### Screening of crystals of space group Amm2 for a specified band gap

Among 12 crystals of space group Amm2, a crystal with a band gap of 2.026 eV, within 0.100 eV, was sought by calculating the band gap of one candidate after another with r2SCAN+rVV10 in VASP. All calculations start from geometries that had been relaxed with PBE.

For all candidates, the mean atomic mass is known beforehand, as shown below.

| candidate | mean atomic mass (u) |
|---|---|
| Ba3Ti2SnO9 | 51.4 |
| Sr2ZrTiO6 | 41.0 |
| ZrHf3O8 | 62.9 |
| ZrHfSn2Pb4O12 | 76.4 |
| Zn3TlPt3Sn | 138.1 |
| Al12SbAsP10 | 34.6 |
| TaW | 182.4 |
| ZrTiGe2O6 | 38.0 |
| W2Si3Ge | 87.4 |
| Ta2NbW3 | 167.7 |
| Zn3GaPt3Sn | 121.2 |
| PbTiO3 | 60.6 |

The choice was guided by earlier results for crystals of space group Amm2, in which a higher mean atomic mass usually accompanied a smaller band gap.

The first candidate is ZrHf3O8, whose band gap comes out as 4.922 eV. Since the value exceeds the target, the next candidate is Ta2NbW3, whose mean atomic mass is higher at 167.7 u. Its result is 0.000 eV. Drawing a straight line through the last two points suggests a mean atomic mass of roughly 124.6 u, and Zn3GaPt3Sn, at 121.2 u, is the closest candidate left. Its value is 0.000 eV. Too low a value calls for a lower mean atomic mass, so ZrHfSn2Pb4O12, with 76.4 u, follows and gives 2.722 eV. A straight line through the last two results puts the target at a mean atomic mass of about 87.9 u. Of the remaining candidates, W2Si3Ge comes closest with 87.4 u, and it gives 0.000 eV. The search ended without a match. Taken together, the results and the rule that guided the search place the sought crystal at a mean atomic mass between 76.4 u and 87.4 u, yet none of the remaining candidates falls within that interval. The closest value obtained was that of ZrHfSn2Pb4O12, at 2.722 eV.